## Protocol: the biaxial strain in the (001) plane needed for a target density of SrZrGa4Pd4 (P4mm)

I want to find the biaxial strain in the (001) plane at which SrZrGa4Pd4 (P4mm) has a density of 7.779 g/cm³, within 0.007 g/cm³. For this, I run PET-OMat-S calculations in UPET. I can run the calculations only at the following settings: -4.5, -3, -1.5 and 0 %.

The first run, at 0 %, gives 7.736 g/cm³. The result so far is too low. Since stretching a crystal usually lowers its density, I move to -3 %, which gives 7.826 g/cm³. From a straight line through the last two results, I expect the target near -1.4 %. At -1.5 %, the nearest setting I can use, the result is 7.775 g/cm³. This is within the tolerance, so I stop here.